Selection from crystals that contain scandium by effective hole mass

Among 8 crystals that contain scandium, one with an effective hole mass of 0.50 mₑ within 0.09 mₑ is searched for. Each candidate is calculated in turn with PBEsol using VASP 6.6.1.

For each candidate, the band gap from previous calculations is shown in the table below.

| candidate | structure | band gap (eV) |
|---|---|---|
| Y2ScInN4 | P4mm | 0.33 |
| Sc2AlN3 | Cm | 1.26 |
| LuScSi2O7 | C2/c | 4.47 |
| ScAl2BiO6 | P-3m1 | 1.86 |
| ScV2GaO8 | P-1 | 1.95 |
| YSc2In2N5 | Amm2 | 0.48 |
| ScAlIn2N4 | P2/m | 0.93 |
| ScSnSe2I | I-4m2 | 0.54 |

Among crystals that contain scandium, a larger band gap has mostly been found together with a larger effective hole mass in earlier calculations, and the search is guided accordingly. ScSnSe2I is calculated first, giving 0.21 mₑ. This is too low, so a crystal with a larger band gap is taken next: ScAlIn2N4, with 0.93 eV. It gives 0.45 mₑ. With two runs made in total, this crystal is identified as the one sought.